This memo tracks a search through 11 crystals of four elements for a volume per atom of 16.60 Å³, within 0.70 Å³. Each candidate is run separately with PBEsol in ABINIT.

Each candidate's mean atomic mass is known beforehand and is listed here.

| candidate | structure | mean atomic mass (u) |
|---|---|---|
| Ba2TiSnO6 | P4mm | 53.72 |
| NaScPd6O8 | Pm-3 | 52.15 |
| Cu2AgSbSe4 | I-42m | 84.08 |
| Al2InAsP2 | I-4m2 | 50.94 |
| GaIn2Sb2P | P3m1 | 95.64 |
| Lu2InSbO6 | R3 | 68.25 |
| Al3InAs2N2 | P-4m2 | 46.70 |
| Al3InSb3As | R3m | 79.50 |
| ScInCu2O4 | P-3m1 | 43.86 |
| SrMoSnO6 | P312 | 44.25 |
| BaMg2BiAs | C2/m | 93.97 |

Earlier work on crystals of four elements gives a useful rule of thumb: higher mean atomic mass, mostly larger volume per atom. That is what steers the next pick. First up is SrMoSnO6, with a volume per atom of 14.36 Å³. The result is below target, so a higher mean atomic mass is called for. Al2InAsP2 has 50.94 u and comes out at 22.78 Å³. A linear estimate from the last two points lands at about 46.03 u for mean atomic mass. The closest remaining candidate is Al3InAs2N2 (46.70 u), which gives 16.40 Å³. That matches the target of 16.60 Å³, and the search ends with this crystal.